Selecting from crystals of space group P-6m2 by formation energy

Among 10 crystals of space group P-6m2, we look for one with a formation energy of -1.841 eV/atom, within 0.070 eV/atom. The formation energy is calculated with PBE in Quantum ESPRESSO for one candidate after another.

Before any calculation, we already know the mean atomic mass of each candidate, as listed below.

| candidate | mean atomic mass (u) |
|---|---|
| MgPb3 | 161.48 |
| Al3Cu3Ir2 | 82.00 |
| CsYMn2O6 | 42.77 |
| Y2MgSiS6 | 42.26 |
| InAu4Ge | 162.55 |
| MoSnBr2N2 | 67.08 |
| TaW2CN2 | 98.11 |
| Sr2AgAuBi2 | 149.67 |
| LiScO2 | 20.97 |
| Al2Ni7Ge2 | 55.46 |

Among crystals of space group P-6m2, a higher mean atomic mass has mostly gone together with a higher formation energy in earlier results, and this guides our choice.

The search opens with Al3Cu3Ir2. Its formation energy is -0.330 eV/atom. This is too high, so we turn to a crystal with a lower mean atomic mass: LiScO2, whose mean atomic mass is 20.97 u. It gives -2.899 eV/atom. A straight line through the last two results puts the target at a mean atomic mass of about 46.10 u. Among the crystals left, CsYMn2O6 comes nearest, with 42.77 u, and it gives -1.795 eV/atom. This is the crystal we were looking for, and the search ends here after three runs.